I looked for the biaxial strain in the (001) plane at which Zn2GaPN4 (I-4) has a density of 5.78 g/cm³, allowing 0.01 g/cm³ either way, and used PBEsol+U in VASP for every run. The settings are limited to 0, +1, +2 and +3 %, so any run has to use one of them.

The first run, at 0 %, gave 5.88 g/cm³. The current value is too high. Stretching a crystal usually lowers its density, so I chose +1 % as the next setting. It gave 5.83 g/cm³. Drawing a straight line through the last two results, I expected the target near +2.0 %. The closest setting I could use was +2 %, which gave 5.78 g/cm³. Since this lies within the tolerance, no further runs were needed. The search took three runs in total.

All runs mentioned so far are listed below in the order in which they were run.

```
strain (%)  density (g/cm³)
0                      5.88
1                      5.83
2                      5.78
```